# Setting the volume per atom of SnO2 (rutile) by varying the biaxial strain in the (001) plane

Which biaxial strain in the (001) plane gives SnO2 (rutile) a volume per atom of 11.36 Å³, within 0.02 Å³? We address this with LDA calculations in CP2K 2026.2. Calculations are available only at -2.4, -1.6, -0.8 and 0 %.

Our first run uses 0 % and returns 11.72 Å³. The result to date is too high. The next step follows from the fact that stretching a crystal usually gives it more volume. Setting -0.8 % gives 11.60 Å³.

A straight line through the last two runs reaches the target near -2.40 %. The nearest available setting is -2.4 %. It gives 11.36 Å³. The result 11.36 Å³ at -2.4 % lies within the tolerance. The search ends after three runs.

The full sequence of runs is summarized below.

| strain (%) | volume per atom (Å³) |
|---|---|
| 0 | 11.72 |
| -0.8 | 11.60 |
| -2.4 | 11.36 |